## Selecting among films that contain oxygen a crystal with a prescribed ionisation energy

Among 8 films that contain oxygen, one is sought whose ionisation energy equals 6.711 eV within 0.100 eV. The candidates are calculated one after the other with HSE06@PBE in GPAW 26.7.0. The crystal structures had been relaxed with PBE before these calculations.

For each candidate, the band gap has already been calculated. The values are as follows.

```
candidate,crystal structure,film,band gap (eV)
NbBO4(110),I4_1/amd,6.7 Å,4.7
WPbO4(001),I4_1/a,9.2 Å,4.7
BaSrO2(11-20),R-3m,9.6 Å,2.8
Y2O3(0001),P-3m1,5.9 Å,5.5
Hf3W2O10(001),–,"8 Å, W at the surface",1.5
Li2ZrO3(010),C2/c,9.1 Å,4.9
Mg3Si3Se2O7(001),–,"7 Å, Se at the surface",2.0
RbAlO2(100),Pna2_1,8.5 Å,3.7
```

Since earlier results for films that contain oxygen show that a larger band gap mostly accompanies a higher ionisation energy, this relation serves as a guide in choosing among the candidates.

The search begins with Mg3Si3Se2O7(001). Its ionisation energy is calculated to be 5.517 eV.

To raise the result, the search moves to a larger band gap: BaSrO2(11-20), with 2.8 eV, gives 3.985 eV.

The rule of thumb fails for BaSrO2(11-20), whose result moved away from the target. The band gap is thus not decisive on its own, and further candidates are calculated. As the value falls short of the target, the next candidate should have a larger band gap. This is Li2ZrO3(010), at 4.9 eV, which gives 6.714 eV.

The search is thus complete: this crystal meets the requirement within the tolerance.